The mean nearest-neighbour distance of NiO (single layer) was calculated with Quantum ESPRESSO at the PBE level for several values of the share of Ni replaced by Cd, until a value of 1.9198 Å was reached within 0.0030 Å. Only the settings 0, 25, 50 and 100 % could be sampled in the calculations.

The search was started at 50 %, where 2.1055 Å was found.
The first result is above the target, so a second point at 25 % was calculated to find the direction of change. A value of 1.9190 Å was obtained.
This result agrees with the target within the tolerance, so that no further runs were required.
Exactly 1.9198 Å would be reached at approximately 25.1 %, as estimated by interpolation between the runs.